Using RPBE in GPAW, we calculate the band gap of 10 crystals that contain beryllium one by one until a value of 0.61 eV, within 0.10 eV, is found. Relaxation of the crystal structures had been carried out earlier, with PBEsol.

The mean atomic mass of each candidate is already known and is listed below.

```
candidate           structure  mean atomic mass (u)
Zn4BeCdHg2Te4Se4         Fmm2                100.65
BeTe              zinc blende                 68.31
BeS               zinc blende                 20.54
ZnBeTeSe                  R3m                 70.24
Zn2BeHgTe2Se2            Pmm2                 94.19
BeAu                    P2_13                102.99
LiBeAgS2                I-4m2                 37.59
ZnBe3O4                  Amm2                 19.55
ZnBeTeSe                 P3m1                 70.24
BeSe              zinc blende                 43.99
```

For crystals that contain beryllium, earlier results indicate that the band gap is mostly smaller when the mean atomic mass is higher. The search makes use of this.

A first calculation for ZnBe3O4 yields 3.73 eV.

The result lies above the target. Moving to a higher mean atomic mass, we calculate Zn2BeHgTe2Se2 (mean atomic mass 94.19 u) and find 0.54 eV.

No further crystals need to be examined, since this one meets the target within the tolerance.